Here's the question: at which strain along [11-20] under uniaxial stress does the uniaxial stress of CoCu2Pt2 (R3m) reach -5.0 GPa, to within 0.4 GPa? We answer it with EAM calculations in LAMMPS. Here the choice is fixed in advance: a run is possible at -3, -1.5, +1.5 and +3 % and at no other setting.

Starting with -1.5 %, the result is -2.2 GPa.

With the value too high, and given that more stretching needs more tensile stress, the next setting to try is -3 %. It gives -4.9 GPa. That is within the tolerance, so we stop.